The aim is to find, among 11 crystals of space group Amm2, a crystal with a formation energy of 0.6252 eV/atom within 0.1000 eV/atom. Candidates are calculated one after another with r2SCAN in VASP. The known values of the mean atomic mass for all candidates are as follows.

```
candidate   mean atomic mass (u)
TiVB2                         30
SrCa5V4O14                    30
Ru2W3Mo                      142
ZnCdSi4O10                    28
TaNbWP3                       92
NaLiTa2S6                     58
Ge3SnPb3C                    121
La3ScO6                       56
MgCu3O4                       35
Cu2AgSn                       88
Al3GaSb3As                    74
```

Earlier results for crystals of space group Amm2 show that those with a higher mean atomic mass mostly have a higher formation energy. This guides the choice of candidates.

For NaLiTa2S6, the first candidate, the calculated formation energy is -1.0746 eV/atom. To bring the value up, the search moves to a higher mean atomic mass. With 121 u, Ge3SnPb3C is chosen, and it gives 0.5828 eV/atom. With this result, the search has found its crystal after two runs.